We determine the shear strain between [001] and [110] for which the mean nearest-neighbour distance of GeO2 (rutile) comes to 1.870 Å, within 0.001 Å, by a sequence of calculations with B3LYP in the unnamed code. At settings other than 0, +2.25, +4.5 and +6.75 %, no runs could be done.

The first run, at 0 %, gives 1.886 Å.

At the outermost setting the first result exceeds the target. The remaining candidates all lie on one side of it, so +4.5 % follows, with the result 1.869 Å. The result therefore agrees with the target of 1.870 Å within the tolerance, and no further run is needed.